## Controlling the minimum direct gap of InSb (wurtzite) by thickness of a film with (10-10) faces

The question is at which thickness of a film with (10-10) faces the minimum direct gap of InSb (wurtzite) reaches 0.24 eV, within 0.05 eV. Calculations with WC in PySCF 2.15.1 answer it. The calculations rest on structures relaxed earlier with PBE. Calculations are available only at 4, 8.1, 12.1 and 16.2 Å, so the answer must be chosen from these settings.

In the first run, at 4 Å, the value obtained is 1.36 eV. The opening run, at the outermost setting, returned a value that is too high. The remaining candidates all lie on one side of it, so 8.1 Å follows, with a result of 0.73 eV. A further step in the same direction, to 16.2 Å, gives 0.27 eV, the last one having fallen short of the target. The target of 0.24 eV is thereby reached within the tolerance, after three runs in total.